The search covers 13 films with (100) faces, looking for an ionisation energy of 7.892 eV within 0.200 eV, and each candidate is calculated individually with HSE06@PBE in GPAW. These calculations start from structures that had already been relaxed with r2SCAN. The candidates and their band gaps, as obtained in earlier calculations, are as follows:

<table>
<tr><th>candidate</th><th>crystal structure</th><th>film</th><th>band gap (eV)</th></tr>
<tr><td>AlGa2Sb3(100)</td><td>I-4m2</td><td>6.6 Å</td><td>0.65</td></tr>
<tr><td>LaTaSiGeO8(100)</td><td>I-4m2</td><td>3.5 Å</td><td>3.93</td></tr>
<tr><td>AlIn2As3(100)</td><td>I-4m2</td><td>6.3 Å</td><td>0.93</td></tr>
<tr><td>CsRbO2(100)</td><td>Imm2</td><td>4.2 Å</td><td>2.37</td></tr>
<tr><td>KMgBi(100)</td><td>P4/nmm</td><td>4.9 Å</td><td>1.20</td></tr>
<tr><td>BiPO4(100)</td><td>Cmcm</td><td>10.5 Å</td><td>4.70</td></tr>
<tr><td>BaCdSbF(100)</td><td>P4/nmm</td><td>6.8 Å</td><td>0.92</td></tr>
<tr><td>Pb2SeS(100)</td><td>P4/nmm</td><td>6.4 Å</td><td>1.12</td></tr>
<tr><td>AlGa4As5(100)</td><td>Imm2</td><td>8.1 Å</td><td>1.69</td></tr>
<tr><td>Mg2SeS(100)</td><td>Pmmn</td><td>3.8 Å</td><td>2.90</td></tr>
<tr><td>Cd5SeS4(100)</td><td>Imm2</td><td>4.2 Å</td><td>2.92</td></tr>
<tr><td>MgZn4S5(100)</td><td>Imm2</td><td>5.7 Å</td><td>3.73</td></tr>
<tr><td>Ga2InAs2P(100)</td><td>Imm2</td><td>8.1 Å</td><td>1.82</td></tr>
</table>

Since earlier results for films with (100) faces show that a larger band gap mostly comes with a higher ionisation energy, that relation is used to decide which candidate to try. For the first candidate, BiPO4(100), the calculated ionisation energy is 8.430 eV. As the result lies above the target, the search continues with LaTaSiGeO8(100), where the band gap is smaller at 3.93 eV, and obtains 7.883 eV. Since this meets the target value 7.892 eV, the search is finished.